Elastic constant C12 among crystals that contain iodine

Among 12 crystals that contain iodine, one with an elastic constant C12 of 98.79 GPa, within 2.00 GPa, was sought. Candidates were calculated one after another with PBEsol, using GPAW. Below, each candidate is listed with its mean nearest-neighbour distance, taken from earlier calculations.

```
candidate         structure  mean nearest-neighbour distance (Å)
SrI2               fluorite                                3.426
RbSnI3     cubic perovskite                                3.328
TlPbI3     cubic perovskite                                3.337
CuAgI2                 P3m1                                2.642
MgZnAsI                P3m1                                2.515
NaAg3I4               P-43m                                2.836
Cs3I2Br              P4/mmm                                3.811
Tl2IBr               P4/mmm                                3.367
CuI             zinc blende                                2.587
NaSr2SiI               P4mm                                3.018
Co2IN                 P-4m2                                2.022
CsCuICl              P4/mmm                                2.941
```

The choice of candidates followed earlier results for crystals that contain iodine, in which a larger mean nearest-neighbour distance mostly came with a lower elastic constant C12.

First, RbSnI3 was taken, giving an elastic constant C12 of 4.42 GPa. The result was too low, so a crystal with a smaller mean nearest-neighbour distance was taken next: Co2IN, whose mean nearest-neighbour distance is 2.022 Å. It gave 97.95 GPa. With this result the crystal sought was found, and no further candidates were calculated.